## Locating the biaxial strain in the (001) plane at which GeN2 (Pa-3) reaches a target volume per atom

Target: a volume per atom of 8.800 Å³ for GeN2 (Pa-3), within 0.010 Å³. Variable: biaxial strain in the (001) plane. Method: r2SCAN-L in VASP 6.6.1. The available settings are limited to 0, +0.5, +1 and +1.5 %.

Run 1 at +1.5 % yields 8.867 Å³. The result so far is too high, and stretching a crystal usually gives it more volume. This points to +1 %, which gives 8.799 Å³. The target was 8.800 Å³. This result is within tolerance, and the search stops here.